The question is which thickness of a film with (110) faces brings the work function of LiCdAg2 (Heusler) to 3.979 eV, within 0.009 eV. Calculations with r2SCAN+D3(BJ) in VASP answer it. The structures were relaxed beforehand with PBE. The available settings are 4.7, 7, 9.4 and 11.7 Å. No others can be run.

The search starts at 4.7 Å. The result is 3.833 eV.

The first setting lay at the edge of the range. The resulting value was too low. The search could only continue in one direction. It continued with 7 Å. The value there is 3.973 eV.

This matches the target within the tolerance. The search ends here.